Finding the biaxial strain in the (0001) plane at which YSc2N3 (P-3m1) reaches a target strain normal to the plane

I search for the biaxial strain in the (0001) plane that brings the strain normal to the plane of YSc2N3 (P-3m1) to −0.260 % ± 0.050 %, calculating with PBEsol in VASP. Available settings: -1, -0.5, +0.5 and +1 %. Calculations at other settings are not possible.

Starting at −1 %, I get 0.481 %.

The value so far is too high. Since a crystal that is stretched in a plane usually gets thinner across it, I moved to −0.5 %, which gives 0.240 %.

From a straight line through the last two points, the target lies at roughly +0.54 %. I use +0.5 % and get −0.238 %.

This result lies within the tolerance of the target, and I stop after three runs.

All runs from this brief appear below in the order in which they were made.

| strain (%) | normal strain (%) |
|---|---|
| −1 | 0.481 |
| −0.5 | 0.240 |
| 0.5 | −0.238 |